Effect of strain along [100] under uniaxial stress on the mean nearest-neighbour distance of HfCd2Cu4SnS8 (Amm2), with a target value in view

Using r2SCAN in VASP 6.6.1, I look for the strain along [100] under uniaxial stress at which HfCd2Cu4SnS8 (Amm2) reaches a mean nearest-neighbour distance of 2.3552 Å, within 0.0004 Å. Runs are available at -1.6, -0.8, 0, +0.8 and +1.6 % and at no other settings.

At 0 %, the result is 2.3562 Å. The value so far is too high. Since stretching a crystal usually moves its atoms apart, I moved to −0.8 %, which gives 2.3541 Å. The search ends without a match. Results for −0.8 % and 0 %, adjacent settings, fall on either side of 2.3552 Å, and both are outside the tolerance. 0 % comes closest at 2.3562 Å. Interpolating linearly between them, I estimate the target setting at about −0.38 %.